The aim is to find the biaxial strain in the (0001) plane at which the mean nearest-neighbour distance of BaAlSiH (P3m1) reaches 2.1237 Å, within 0.0010 Å. Calculations with PBEsol in Quantum ESPRESSO are used to answer this. Runs can be carried out at -2.4, -1.6, -0.8 and 0 %, and at no other settings.

For the first run, at 0 %, the value obtained is 2.1411 Å. It is known that stretching a crystal usually moves its atoms apart. With the current value too high, the search therefore continues at -0.8 %, where the result is 2.1324 Å. A linear estimate based on the last two results gives about -1.60 %. At -1.6 %, the nearest available setting, the value is 2.1237 Å. With 2.1237 Å at -1.6 %, the target of 2.1237 Å is met, and three runs were needed.